Finding the pressure that gives GaHgSe2 (I4/mcm) a chosen volume per atom

Calculations with r2SCAN, run in VASP, can tell us at which pressure the volume per atom of GaHgSe2 (I4/mcm) comes to 22.30 Å³, within a tolerance of 0.20 Å³. Only the following settings can be computed: 0, 2, 4, 6 and 8 GPa.

At 0 GPa, the starting point, the result is 24.76 Å³.

The value so far is too high. Since pressure lowers the volume per atom, the next setting to try is 4 GPa, on the side this points to. It gives 22.41 Å³. This is close enough to the target of 22.30 Å³, so the search stops after two runs.